Finding the biaxial strain in the (001) plane that gives AlInAsP (Pmm2) a chosen minimum direct gap

My aim was to find the biaxial strain in the (001) plane for which the minimum direct gap of AlInAsP (Pmm2) comes to 1.34 eV with an accuracy of 0.01 eV. I did this with r2SCAN in GPAW 26.7.0. The atomic positions and cell shapes come from a relaxation that I had done before with PBE. The settings available to me were -1.2, 0, +1.2 and +2.4 %, and no others.

At +2.4 %, where I began, the value came out as 1.30 eV. Since I had started at one end of the range and the result was too low, I could only move in one direction. I chose +1.2 % next, and it gave 1.34 eV. The result is within the tolerance, which ended the search after two runs.